Target: volume per atom of HfC (rock salt) at 12.740 Å³ ± 0.030 Å³. Variable: share of Hf replaced by Zr. Method r2SCAN, program VASP. Runs are available only at 0, 25, 50, 75 and 100 %.

The first calculation, at 100 %, gives 13.085 Å³.

Result of the first run is above the target. That run already sat at the limit of the range, so the search can only move one way. 50 % gives 12.757 Å³.

This is within the tolerance around the target of 12.740 Å³, so the search ends here after two runs.